How biaxial strain in the (001) plane controls the volume per atom of YAlGaN3 (Imm2)

For YAlGaN3 (Imm2), the volume per atom depends on biaxial strain in the (001) plane. Which value gives 11.3 Å³, within 0.1 Å³? PBEsol calculations in VASP decide. The choice of settings is fixed. Calculations can be done at 0, +0.8, +1.6 and +2.4 %, and at no other values.

Run one is at +1.6 %. It yields 11.1 Å³.

Our value is too low. Because stretching a crystal usually gives it more volume, the search moves toward +2.4 %. That run gives 11.3 Å³.

This is within the tolerance. The search ends.